# Selecting among crystals that contain hafnium by band gap

Among 10 crystals that contain hafnium, the one with a band gap of 3.68 eV, within 0.10 eV, was sought by calculating one candidate after another with r2SCAN in Quantum ESPRESSO 7.5. Before these calculations, all structures were relaxed with PBEsol.

The following table gives the known mean atomic mass of each candidate.

```
candidate,mean atomic mass (u)
Zr2HfTiO8 (P-1),44.7
ZrHf3O8 (P-1),62.9
BaSrHfTiO6 (Pmm2),54.7
ZrHf2SiO8 (Pmm2),50.4
CaHfSO2 (P4/mmm),56.5
Na5Li3HfO6 (R3),27.4
HfTa2 (cubic Laves),180.1
Hf2Ti2CN (I-4m2),79.8
Hf2VCo (P4/mmm),116.7
Zr2HfTiS8 (P-42m),55.4
```

For crystals that contain hafnium, previous results indicate that the band gap is mostly smaller when the mean atomic mass is higher, and the search made use of this.

The first calculation, for Hf2VCo, gives a band gap of 0.00 eV. Being too low, the result leads to Na5Li3HfO6, a candidate with a lower mean atomic mass of 27.4 u. Its calculation gives 3.72 eV. That matches 3.68 eV within the tolerance, so this crystal is the one being looked for.